## Screening crystals of space group P6/mmm for a target maximum zone-centre phonon frequency without LO shift

The aim here is to find which of 8 crystals of space group P6/mmm has a maximum zone-centre phonon frequency without LO shift of 790.0 cm⁻¹ within 20.0 cm⁻¹, calculating the maximum zone-centre phonon frequency without LO shift with r2SCAN in the unnamed plane-wave code for one candidate at a time.

Earlier calculations give the bulk modulus of every candidate, and these values are collected in the following table.

```
candidate,bulk modulus (GPa)
NbB2,296
ZrB2,243
LaAg2,58
MgB2,153
LiPt5,179
LaAg3B2,116
MoB2,313
TiB2,261
```

The choice of candidates was guided by a trend seen earlier for crystals of space group P6/mmm: where the bulk modulus is higher, the maximum zone-centre phonon frequency without LO shift is mostly higher as well.

1. LaAg3B2 is taken first, and its maximum zone-centre phonon frequency without LO shift comes to 410.0 cm⁻¹.
2. To raise the value, the search moves to a higher bulk modulus and takes ZrB2 (243 GPa), which gives 776.3 cm⁻¹.

This is the crystal the search was looking for, so no further candidates were examined.